Search over pressure for a chosen volume per atom of CsOs2O6 (Fd-3m)

We want the pressure at which CsOs2O6 (Fd-3m) has a volume per atom of 13.677 Å³, to within 0.050 Å³. To find it we run r2SCAN in VASP at several settings. Only 0, 3, 6, 9 and 12 GPa are available as settings for a run.

A first calculation at 0 GPa yields 14.697 Å³.

Our last value was too high, and since pressure lowers the volume per atom, we know where to look next. The run at 3 GPa gives 14.410 Å³.

Fitting a straight line to the last two runs gives an estimate of about 10.7 GPa. We take 12 GPa, as close as we can get, and obtain 13.680 Å³.

The result lies within the tolerance, and we stop the search at this point.

The runs described above are listed below in the order in which they were made.

```
pressure (GPa)	volume per atom (Å³)
0	14.697
3	14.410
12	13.680
```